The aim is to find the strain along [0001] under uniaxial stress that brings the density of MoSiC2 (P3m1) to 5.321 g/cm³, with a tolerance of 0.006 g/cm³. Runs were done with PET-OMat-S in UPET. Calculations can be carried out at -1.5, 0, +1.5 and +3 % only.

The first run, at 0 %, gives 5.288 g/cm³. The value so far is too low. Since stretching a crystal usually lowers its density, the next run uses -1.5 %, which gives 5.321 g/cm³. The target of 5.321 g/cm³ is thus met within tolerance, and the search stops here.